## Searching among crystals that contain zinc for a crystal with a set formation energy

The task is to find, among 14 crystals that contain zinc, one with a formation energy of −1.6992 eV/atom to within 0.1000 eV/atom. I run PBE in VASP 6.6.1 for one candidate after another. The mean nearest-neighbour distance of each candidate is known from earlier calculations and is listed below.

\begin{tabular}{lr}
\hline
candidate & mean nearest-neighbour distance (Å) \\
\hline
Mg2Zn3CdSe5S (P3m1) & 2.5163 \\
TaZnN2 (P-6m2) & 2.1961 \\
ZnBeCdTe3 (P3m1) & 2.5974 \\
MgZn2CdSe4 (P3m1) & 2.5265 \\
MgZnF4 (I4\_1/amd) & 2.1721 \\
ZnRu3N (Pm-3m) & 2.1680 \\
YZnTlC2 (P-4m2) & 2.4141 \\
MgZnCr2O8 (P2) & 1.7684 \\
Zn2TeSe (R-3m) & 2.7502 \\
Ca2ZnPt (Amm2) & 2.8228 \\
Mg2ZnHgO4 (I4mm) & 2.0708 \\
Zn8Te3Se4S (P3m1) & 2.5060 \\
MgZnSi2O6 (P2/m) & 1.7734 \\
TiZnO3 (R-3) & 1.9165 \\
\hline
\end{tabular}

Among crystals that contain zinc, a larger mean nearest-neighbour distance has mostly gone with a higher formation energy in earlier results, and this guides my choice. The search begins with Zn2TeSe. Its formation energy is −0.2705 eV/atom. Too high, so I move to a smaller mean nearest-neighbour distance and pick TaZnN2 (2.1961 Å). The result is −0.4026 eV/atom. Above the target. A crystal with a smaller mean nearest-neighbour distance comes next, MgZnSi2O6 with 1.7734 Å, giving −2.3142 eV/atom. A straight line through the last two results puts the target at a mean nearest-neighbour distance of about 1.9094 Å. Of the candidates left, TiZnO3 comes nearest, with 1.9165 Å, and it gives −2.3942 eV/atom. With TiZnO3 the result went the wrong way, which shows that the mean nearest-neighbour distance is not the only factor. I carry on. Being below the target, this result leads us to ZnRu3N, which has a larger mean nearest-neighbour distance of 2.1680 Å. The calculation returns 0.1395 eV/atom. Linear estimate from the last two runs: a mean nearest-neighbour distance of about 1.9855 Å. Of those left, Mg2ZnHgO4 (2.0708 Å) is nearest and gives −1.6186 eV/atom. With this crystal the search is complete after six runs.